Problem: determine the share of Sb replaced by As that gives GaInSb2 (R3m) a lattice parameter b of 4.4862 Å ± 0.0200 Å. Method: r2SCAN, as run in the unnamed code. The setting can take only the values 0, 16.7, 66.7, 83.3 and 100 %, and each run uses one of these.

The search starts at 66.7 %. The result there is 4.2726 Å. The target is higher than this. A second run, at 100 %, is needed to see in which direction to proceed, and it gives 4.1635 Å. The last two results, joined by a straight line, meet the target at about 2 %. At 0 %, the available setting closest to this, the result is 4.4857 Å. The result lies within the tolerance of the target value, and the search stops after three runs.